**Biaxial strain in the (0001) plane and the volume per atom of MgZn5O6 (P3m1)**

At which biaxial strain in the (0001) plane does MgZn5O6 (P3m1) reach a volume per atom of 12.2 Å³, to within 0.1 Å³? This is settled by PBE calculations run in VASP. Only -1, 0, +1 and +2 % are available as settings for the runs.

A first run is made at +1 % and gives 12.5 Å³.

With the value too high and the fact that stretching a crystal usually gives it more volume, 0 % is the next setting to run. It yields 12.4 Å³.

Still short of the target, though the direction was right. Next is −1 %, with 12.2 Å³.

That is within tolerance, so the search stops here.